# Target Young's modulus of YbPt5 (P6/mmm): search over the share of Pt replaced by Pd

This search seeks the share of Pt replaced by Pd for which the Young's modulus of YbPt5 (P6/mmm) equals 121.6 GPa within 1.0 GPa. All runs are SevenNet-0 calculations in SevenNet. Only the settings 20, 60, 80 and 100 % are available for calculation.

At 100 %, the first run yields 113.3 GPa. A value that is too low at the end of the range leaves only one direction open. This was the case for the first run. The next run used 80 %. The calculation gave 121.4 GPa. This run at 80 % gives 121.4 GPa, which meets the target of 121.6 GPa. The search took two runs.